The ionisation energy of PtSnS4 (single layer) is to be brought to 6.747 eV, within 0.010 eV, by adjusting the biaxial strain in its plane. Each run is an HSE06@PBE calculation in GPAW 26.7.0. The calculations start from structures relaxed beforehand with PBEsol. The settings open to calculation are restricted to 0, +1.2, +2.4 and +3.6 %.

Starting at 0 %, one obtains 6.676 eV.

The search began at the end of the range. That first value was too low. So the remaining settings all lie on one side. Next comes +2.4 %, which gives 6.818 eV.

Drawing a straight line through the two latest results gives roughly +1.2 %. The run is made at +1.2 %, the nearest available, and returns 6.750 eV.

The result meets the target within the tolerance, and the search stops here, after three runs.